For TiSi2O6 (C222) we seek the biaxial strain in the (100) plane that brings its minimum direct gap to 4.48 eV, allowing a tolerance of 0.02 eV. The calculations are run with LDA in VASP 6.6.1. The calculations can be carried out only at the following settings: -2.4, -1.2, 0, +1.2 and +2.4 %.

At 0 % the calculation gives 4.33 eV.

Too low so far. To learn which way the value moves, we add a run at +1.2 %, which yields 4.17 eV.

Drawing a straight line through the two most recent results, we expect the target near -1.1 %. We therefore run at -1.2 %, the closest setting to hand, and obtain 4.42 eV.

Not far enough yet, although the direction is right. A run further on, at -2.4 %, returns 4.47 eV.

That result is close enough to the target of 4.48 eV, and the search ends after four runs.